Which of 13 crystals that contain silicon has a longitudinal speed of sound of 7.82 km/s, within 0.20 km/s? The longitudinal speed of sound is calculated with WC in SIESTA 5.4.2, one candidate at a time.

For each candidate, the volume per atom is known from earlier calculations:

<table>
<tr><th>candidate</th><th>volume per atom (Å³)</th></tr>
<tr><td>Mg4SiGe (P4/mmm)</td><td>21.6</td></tr>
<tr><td>Mg2Si (antifluorite)</td><td>21.5</td></tr>
<tr><td>SiC7 (P-43m)</td><td>7.0</td></tr>
<tr><td>MoSi2 (I4/mmm)</td><td>13.4</td></tr>
<tr><td>Si5Sn3 (P-43m)</td><td>25.4</td></tr>
<tr><td>Cu2HgSiSe4 (I-42m)</td><td>22.3</td></tr>
<tr><td>SiGe (zinc blende)</td><td>21.8</td></tr>
<tr><td>Si2SnO6 (C2)</td><td>13.3</td></tr>
<tr><td>Cu2HgSiTe4 (I-42m)</td><td>28.0</td></tr>
<tr><td>Si7Ge (P-43m)</td><td>20.7</td></tr>
<tr><td>MoSi2 (P6_222)</td><td>13.4</td></tr>
<tr><td>NbWSi (P-62m)</td><td>15.3</td></tr>
<tr><td>SiGe3 (P-4m2)</td><td>22.6</td></tr>
</table>

For crystals that contain silicon, earlier results link the volume per atom to the longitudinal speed of sound: where the volume per atom is larger, the longitudinal speed of sound is mostly lower. The choice of candidates follows this.

For SiC7, the first candidate, the longitudinal speed of sound comes out as 15.32 km/s. Since the value is above the target, Mg4SiGe is chosen for its larger volume per atom of 21.6 Å³. Its result is 6.90 km/s. The last two results, joined by a straight line, point to a volume per atom of about 20.0 Å³. Si7Ge, at 20.7 Å³, is the closest left and gives 7.85 km/s. This is the crystal that was looked for, and the search ends.